Search over pressure for the minimum direct gap of Sc2GaInO6 (P-6m2)

For Sc2GaInO6 (P-6m2), the pressure is sought at which the minimum direct gap equals 2.82 eV to within 0.01 eV. The runs are done with PBEsol in SIESTA. The available settings are limited to 0, 1.5, 3 and 6 GPa.

The search starts at 0 GPa, which gives 2.59 eV.

Run one, at the end of the available range, fell short of the target. This left settings on a single side only. The next choice was 3 GPa, with a result of 2.71 eV.

A linear estimate from the last two results puts the target near 5.7 GPa. The closest setting is 6 GPa, which gives 2.82 eV.

After three runs, the setting 6 GPa gives 2.82 eV, which meets the target of 2.82 eV.